Suppose we want the volume per atom of MoSiC2 (P3m1) to be 11.562 Å³, give or take 0.010 Å³. What strain along [0001] under uniaxial stress is needed? Calculations with PBEsol, using the unnamed code, will tell us. You cannot pick any setting you like, though. A run can be carried out at -1.5, 0, +1.5 and +3 % only.

We begin at +3 %, which gives 11.660 Å³.
At the moment the value is too high. It helps to recall that stretching a crystal usually gives it more volume. Following this, we choose 0 %, and the result is 11.479 Å³.
A straight line through the last two runs reaches the target at about +1.4 %. The nearest setting available is +1.5 %, which gives 11.567 Å³.
This is within the tolerance, so the search ends here.